Among 16 crystals of two elements, one with a maximum zone-centre phonon frequency without LO shift of 178 cm⁻¹ is wanted, to within 20 cm⁻¹. The maximum zone-centre phonon frequency without LO shift is obtained for each candidate in turn with r2SCAN+SOC, using the unnamed plane-wave code. The table below gives the volume per atom of each candidate, taken from earlier calculations.

| candidate | structure | volume per atom (Å³) |
|---|---|---|
| CdSe | wurtzite | 28.84 |
| ScP | rock salt | 18.80 |
| NaIn | Fd-3m | 24.57 |
| ScSe | rock salt | 20.36 |
| TiN | rock salt | 9.48 |
| HfO2 | P4_2/nmc | 11.08 |
| ScTe | rock salt | 25.50 |
| CuAg | Pmmn | 14.56 |
| TaBe2 | cubic Laves | 11.46 |
| BN | wurtzite | 5.90 |
| ZrO2 | P4_2/nmc | 11.30 |
| InAs | zinc blende | 28.49 |
| CdS | wurtzite | 25.38 |
| TaZn2 | cubic Laves | 14.53 |
| ScSb | rock salt | 25.43 |
| InN | zinc blende | 15.61 |

For crystals of two elements, previous results indicate that the volume per atom and the maximum zone-centre phonon frequency without LO shift tend to move in opposite directions, a larger volume per atom mostly accompanying a lower maximum zone-centre phonon frequency without LO shift. The next candidate is chosen with this in mind.

The search starts with TaZn2, which gives 338 cm⁻¹. The value is too high. A crystal with a larger volume per atom is taken next, ScP (18.80 Å³), and gives 301 cm⁻¹. The result is above the target, which points to a crystal with a larger volume per atom. ScSe, whose volume per atom is 20.36 Å³, gives 238 cm⁻¹. On a straight line through the two latest results, the target corresponds to a volume per atom of about 21.85 Å³. Among the remaining candidates NaIn is nearest, with 24.57 Å³. Its value is 175 cm⁻¹. This is the crystal sought, as its value is close enough to 178 cm⁻¹.